Finding the pressure that gives AlInAs2 (R3m) a chosen minimum direct gap

Runs in VASP with PBEsol are used to find the pressure at which the minimum direct gap of AlInAs2 (R3m) comes to 0.804 eV, to within 0.030 eV. The choice is restricted to 0, 2, 4 and 8 GPa.

First run at 0 GPa: the result is 0.508 eV. Since the first run sat at the edge of the available settings and its value was too low, the remaining settings all lie on one side. Of these, 2 GPa is tried next and gives 0.674 eV. Drawing a straight line through the last two results puts the target near 3.6 GPa. At 4 GPa, the nearest available, the value is 0.822 eV. That is within the tolerance, so the search ends here.